Using rev-vdW-DF2 in Quantum ESPRESSO, I search for the pressure that gives HgF (I4/mmm) a volume per atom of 18.592 Å³, with a tolerance of 0.040 Å³. The workflow only runs at a fixed set of settings, so I can choose among 0, 0.5, 1 and 1.5 GPa and no other values.

The first run, at 0 GPa, gives 18.879 Å³. The value so far is too high. Since pressure lowers the volume per atom, I moved to 1 GPa, which gave 18.350 Å³. A straight line through the last two runs reaches the target at about 0.54 GPa. The nearest available setting is 0.5 GPa, which gives 18.600 Å³. This result is close enough to the target of 18.592 Å³, and I end the search after three runs.